The search covers 13 crystals that contain zirconium. Target: a transverse speed of sound of 1.82 km/s, tolerance 0.05 km/s. Each candidate is calculated separately with PET-OMAD-S in UPET 0.3.1.

For each candidate, volume per atom is already available from earlier calculations:

```
candidate          volume per atom (Å³)
ZrIn3N4 (Pm-3m)                   12.60
ZrHfNbN3 (Imm2)                   11.23
Sr6ZrO8 (Fm-3m)                   17.04
Zr2AlWN4 (Cm)                     10.92
ZrV2B6 (R-3m)                      8.54
Zr2Fe (I4/mcm)                    17.94
Zr3Nb2N5 (R-3m)                   11.24
ZrHfTiN3 (P-3m1)                  10.84
ZrP (rock salt)                   17.92
Zr5HfAl2N2 (Amm2)                 16.96
ZrHfNbN3 (P3m1)                   11.22
ZrTiVN3 (I4mm)                    10.01
ZrHfTi2N4 (Cmmm)                  10.55
```

The choice of candidate follows a trend seen in earlier results for crystals that contain zirconium. There, a larger volume per atom mostly comes with a lower transverse speed of sound.

The search starts with Zr2AlWN4, which gives 3.52 km/s. The last value is too high. Moving to a larger volume per atom, the next candidate is Zr5HfAl2N2, with 16.96 Å³. It gives 3.30 km/s. The result is above the target, so the next candidate has a larger volume per atom: Zr2Fe, at 17.94 Å³. It gives 1.84 km/s. This is the crystal sought, and the search ends.